Target: a minimum direct gap of 1.666 eV ± 0.030 eV for ScGaCu2O4 (P-3m1). Runs with PBEsol+U in SIESTA 5.4.2 vary the biaxial strain in the (0001) plane until the target is met. The geometries are those relaxed beforehand with PBE. Runs are possible only at -3, -1.5, 0, +1.5 and +3 %.

The first try uses 0 % and yields 1.795 eV. That is too high. One run does not show which way to go, so a second run follows at -1.5 %. It gives 1.914 eV. The last two runs, joined by a straight line, point to about +1.6 %. The next run, at +1.5 %, the nearest available setting, gives 1.657 eV. This lies within the tolerance, so the search ends after three runs.

The table below lists all runs in the order in which they were made.

```
strain (%)  minimum direct gap (eV)
0                             1.795
-1.5                          1.914
1.5                           1.657
```